# The maximum zone-centre phonon frequency without LO shift of crystals of space group R-3m: a screening for a target value

Among 16 crystals of space group R-3m, the aim is to find one with a maximum zone-centre phonon frequency without LO shift of 706 cm⁻¹, within 20 cm⁻¹. The maximum zone-centre phonon frequency without LO shift is calculated with PBEsol in the unnamed code, one candidate at a time.

For each candidate the mean atomic mass is known in advance, as listed below.

```
candidate	mean atomic mass (u)
V2SiC	35.5
Ti3Co4Pt	71.8
Ta2Al3Cu	84.4
Ti2Ta2VC5	56.9
Ag5Pt3	140.6
AgPt	151.5
Nb2Fe3Mo	74.9
La2Mg17	36.4
InCu2N	64.0
YSc2In2N5	47.8
Hf4C3O	95.7
Ta2Mo3	129.9
K4CdP2	47.2
MgSn2Bi2	135.9
K4PbP2	60.8
Pt4GeTe5	149.1
```

Earlier work on crystals of space group R-3m links the mean atomic mass to the maximum zone-centre phonon frequency without LO shift inversely. Where the mean atomic mass is higher, the maximum zone-centre phonon frequency without LO shift mostly falls. This guides the selection.

The calculation begins with Hf4C3O and yields 656 cm⁻¹. Since the result is too low, a candidate with a lower mean atomic mass is chosen. Ta2Al3Cu has a mean atomic mass of 84.4 u and gives 551 cm⁻¹. The result for Ta2Al3Cu moved away from the target, against the rule of thumb. The mean atomic mass is therefore not all that counts. The search goes on. Since the result is too low, a candidate with a lower mean atomic mass is chosen. Ti2Ta2VC5 has a mean atomic mass of 56.9 u and gives 708 cm⁻¹. This crystal meets the target of 706 cm⁻¹ within the tolerance. Three runs were needed in total.